At which pressure does ZnAlGaSe4 (I-4) reach a lattice parameter a of 5.408 Å, within 0.004 Å? Runs with LDA in CP2K answer this. Runs are possible only at 0, 0.5, 1 and 2 GPa.

At 0 GPa the result is 5.449 Å. Current result: too high. Because pressure usually shortens the lattice parameters, 1 GPa is the setting to try next. The run gives 5.410 Å. Done: 5.410 Å at 1 GPa. Two runs in all.